The search varies the number of layers until the band gap of Ga2TeSe (R3m) matches 1.79 eV within 0.05 eV, using r2SCAN+D3(BJ) in GPAW. Only the settings 1, 2, 3 and 4 layers are available for this search.

At 4 layers, the first calculation gives 0.71 eV.

The first result, from a setting at the end of the range, lies below the target. The remaining settings all lie on one side, and the search picks 3 layers from them. This run returns 1.03 eV.

The value moved toward the target without reaching it. A run further on, at 2 layers, gives 1.41 eV.

Continuing the same way, the search tries 1 layer, which yields 1.78 eV.

The value falls within the tolerance of the target, which ends the search.